### Looking for the right density among crystals of two elements

There are 11 crystals of two elements to choose from, and the target is a density of 3.21 g/cm³, within 0.30 g/cm³. Each candidate gets its own PBE+SOC calculation in VASP 6.6.1. Each candidate comes with a known mean atomic mass, shown in the following table.

| candidate | structure | mean atomic mass (u) |
|---|---|---|
| InSb | zinc blende | 118.29 |
| InAs | rock salt | 94.87 |
| TaN | NiAs type | 97.48 |
| PbTe | rock salt | 167.40 |
| GdN | rock salt | 85.63 |
| HgTe | I-4m2 | 164.09 |
| PtAs | zinc blende | 135.00 |
| RbH | rock salt | 43.24 |
| AlSn | WC type | 72.85 |
| KI | rock salt | 83.00 |
| SrCl2 | fluorite | 52.84 |

Earlier results for crystals of two elements show that those with a higher mean atomic mass mostly have a higher density as well, which helps guide the choice.

Starting with InSb, the calculation gives 5.38 g/cm³.

Too high, then. Next is InAs, whose mean atomic mass of 94.87 u is lower, and it yields 6.61 g/cm³.

The result for InAs moved away from the target, against the rule of thumb, so mean atomic mass is not all that counts. The search goes on. Since the value is above the target, SrCl2 follows, its mean atomic mass of 52.84 u being lower. It returns 3.01 g/cm³.

This is the crystal the search was looking for, found after three runs.